The aim was to find the pressure at which AlGaAu2S4 (I-4) attained a density of 6.31 g/cm³ within 0.02 g/cm³. Calculations were performed with PBE in VASP. Only the settings 0, 1.5, 3, 4.5 and 6 GPa were available for the calculations.

A first calculation was performed at 1.5 GPa and yielded 6.09 g/cm³. It is known that pressure raises the density. As the current value was too low, 3 GPa was tried next and yielded 6.20 g/cm³. Drawing a straight line through the last two points gave an estimate of about 4.5 GPa. The nearest available setting was 4.5 GPa, which gave 6.31 g/cm³. The target of 6.31 g/cm³ was thus met within the tolerance, and no further runs were made.